This search looks for the biaxial strain in its plane at which the mean nearest-neighbour distance of SnSeS (single layer) equals 2.6386 Å, with a tolerance of 0.0030 Å. The calculations are done with PBEsol in VASP. No setting other than 0, +1.2, +2.4 and +4.8 % is available for a run.

At 0 %, the starting point, the result is 2.6258 Å. The current result is too low, and stretching a crystal usually moves its atoms apart. This points to +2.4 % as the next setting. The run there gives 2.6507 Å. A straight line through the last two runs reaches the target at about +1.2 %. The nearest available setting is +1.2 %, which gives 2.6381 Å. This meets the tolerance. The search is complete.

The following table summarises each run in turn, from first to last.

<table>
<tr><th>strain (%)</th><th>mean nearest-neighbour distance (Å)</th></tr>
<tr><td>0</td><td>2.6258</td></tr>
<tr><td>2.4</td><td>2.6507</td></tr>
<tr><td>1.2</td><td>2.6381</td></tr>
</table>